Among 16 crystals of two elements, one is sought whose minimum direct gap equals 0.882 eV to within 0.200 eV. Candidates are calculated one by one with HSE06 in VASP 6.6.1. The crystal structures were relaxed beforehand with r2SCAN.

Listed below is the mean atomic mass, already available, for each candidate.

| candidate | structure | mean atomic mass (u) |
|---|---|---|
| ZrSe2 | I-42d | 83.06 |
| SiSn | Imm2 | 73.40 |
| Si2Sn | I4_1/amd | 58.29 |
| ZnO | P4_2/mnm | 40.69 |
| TiO2 | P2_1/c | 26.62 |
| SiC | P4_2/mnm | 20.05 |
| Zn3As2 | P4_2/nmc | 69.20 |
| Al2O3 | C2/m | 20.39 |
| GaSb | wurtzite | 95.74 |
| Si7Ge | Amm2 | 33.65 |
| BaSi2 | P4_332 | 64.50 |
| RuS2 | Pa-3 | 55.06 |
| GeO2 | P4_12_12 | 34.88 |
| Si11Ge | P3m1 | 31.80 |
| CaAs | P-62m | 57.50 |
| Mg3Bi2 | P-3m1 | 98.17 |

The choice is guided by earlier results for crystals of two elements. In these, a higher mean atomic mass mostly accompanies a smaller minimum direct gap. Starting with Si7Ge, the result is 1.240 eV. The value lies above the target. Next comes GeO2, which has a higher mean atomic mass, namely 34.88 u, and gives 5.402 eV. The rule of thumb fails for GeO2, whose result moved away from the target. The mean atomic mass is therefore only a partial guide, and the search continues. A value above the target calls for a higher mean atomic mass. The choice is GaSb, whose mean atomic mass is 95.74 u, and its result is 0.781 eV. The search is complete. This crystal is the one that was looked for.